Searching among arsenic-doped crystals that contain oxygen for a target gap between filled and empty levels

The task is to find, among 15 arsenic-doped crystals that contain oxygen, a crystal whose gap between filled and empty levels is 4.804 eV, within 0.100 eV. Each candidate is calculated in turn with PBEsol as implemented in VASP 6.6.1. As a starting point, the table below gives the distance to the site's neighbours of each candidate, taken from earlier calculations.

```
candidate	crystal structure	defect	mean distance to neighbours (Å)
Ti3SiO8	P-4m2	As-doped, cell of 24 atoms	2.39
Be5SO4	R3m	As-doped, cell of 40 atoms	2.08
CdSb2O6	P-31m	As-doped, cell of 27 atoms	1.87
BaLi2MgP2O8	P-3	As-doped, cell of 42 atoms	1.71
BiVO4	I4_1/a	As-doped, cell of 24 atoms	2.49
ZnSnBi2O6	R3	As-doped, cell of 40 atoms	2.30
SrO	rock salt	As-doped, cell of 32 atoms	2.82
ZnN2O6	Pa-3	As-doped, cell of 36 atoms	1.66
KPTeH2O3	Cm	As-doped, cell of 32 atoms	1.75
CuBiSeO	P4/nmm	As-doped, cell of 32 atoms	2.43
ZnO	wurtzite	As-doped, cell of 36 atoms	2.32
Ca3SiO5	R3m	As-doped, cell of 27 atoms	2.22
MgO	rock salt	As-doped, cell of 32 atoms	2.37
SiO2	C2	As-doped, cell of 36 atoms	2.28
SnO2	I4_1/amd	As-doped, cell of 30 atoms	2.53
```

For arsenic-doped crystals that contain oxygen, earlier results indicate that the gap between filled and empty levels is mostly smaller when the distance to the site's neighbours is larger. The search makes use of this. The first candidate is As-doped SrO, with a gap between filled and empty levels of 0.000 eV. The result lies below the target. Moving to a smaller distance to the site's neighbours, we calculate As-doped BaLi2MgP2O8 (distance to the site's neighbours 1.71 Å) and find 4.858 eV. With this result, the crystal sought has been found, after two runs in total.